Among 8 single layers, one with an ionisation energy of 6.445 eV (tolerance 0.080 eV) is sought. The ionisation energy is calculated candidate by candidate using PW91 in GPAW. The crystal structures were relaxed beforehand with PBEsol. The candidates and their band gap, taken from earlier calculations, are shown below.

| candidate | band gap (eV) |
|---|---|
| Mg2Cd2I5Cl3 | 2.157 |
| InS | 1.931 |
| CaMg2Cl6 | 5.592 |
| MgCdCl4 | 4.293 |
| CaMg2I6 | 3.675 |
| BiSbTe3 | 0.844 |
| BiSb3S6 | 0.731 |
| CaMg2Br6 | 4.678 |

Among single layers, a larger band gap has mostly gone with a higher ionisation energy in earlier results. The search uses this to pick the next candidate.

MgCdCl4 is tried first and gives 7.928 eV.

The value is above the target. The next candidate has a smaller band gap: InS, at 1.931 eV, which gives 6.462 eV.

This is the crystal that matches 6.445 eV, so the search finishes here.